The pressure is sought at which the band gap of H7C11N (P2_1/c) comes to 2.253 eV, to within 0.010 eV. Runs use r2SCAN+rVV10 with VASP 6.6.1. The geometries were relaxed with HSE06+D3 prior to these calculations. The entries for this crystal cover 0, 1, 2 and 4 GPa and no other settings.

The search begins at 2 GPa with a result of 2.201 eV. The value is below the target. With one point the direction is unknown, so the next run is at 1 GPa, giving 2.260 eV. The result lies within the tolerance, and the search stops here. Interpolating between runs gives about 1.12 GPa for exactly 2.253 eV.